### Finding the pressure that gives Sr3Hf2O7 (I4/mmm) a target density

Using PET-OMat-S as run in UPET 0.3.1, calculations are performed for Sr3Hf2O7 (I4/mmm) at several values of the pressure until its density lies within 0.010 g/cm³ of 6.992 g/cm³. For this question, the available settings are 0, 1.5, 3, 4.5 and 6 GPa. Runs at any setting in between cannot be made.

As a starting point, a run at 0 GPa yields 6.779 g/cm³.

Pressure raises the density, as is known from physics. With the current value too low, this fixes the side on which the next setting lies, and 3 GPa was therefore run. Its result was 6.924 g/cm³.

Drawing a straight line through the last two runs places the target near 4.4 GPa. The closest setting that can be used is 4.5 GPa, and there the result is 6.992 g/cm³.

This is within the tolerance, and the search ends here after three runs.